At which pressure does the reflectance at 589 nm of Bi2TeO6 (Cmce) reach 21.62 %, to within 0.06 %? Calculations with PBEsol in VASP answer this. The choice is restricted to 0, 3, 6 and 9 GPa.

First run at 0 GPa: the result is 22.80 %. The first run used the setting at one end of the range, and its value was too high. Only settings on one side remain, so 6 GPa is next. It gives 21.81 %.

That moved towards the target without reaching it, so the next run goes further, to 9 GPa. It gives 21.58 %. This lies close enough to the target of 21.62 %, and the search stops after three runs. Between the runs, an interpolation puts exactly 21.62 % at about 8.48 GPa.